For WSiGe (Cm), the lattice parameter b is to be brought to 3.3140 Å, within 0.0020 Å, by choice of share of W replaced by Ta. Each run is a calculation with r2SCAN in the unnamed plane-wave code. The set of settings for which results can be obtained is limited to 0, 25, 50, 75 and 100 %.

The first run, at 0 %, gives 3.2679 Å. The first run used a setting at one end of the range, and its value was too low. Only settings on one side remain, so the next run uses 50 %. It gives 3.2900 Å. Since the last step fell short, 75 % is tried next. The result is 3.3127 Å. This meets the target 3.3140 Å within the tolerance. The search ends, having taken three runs.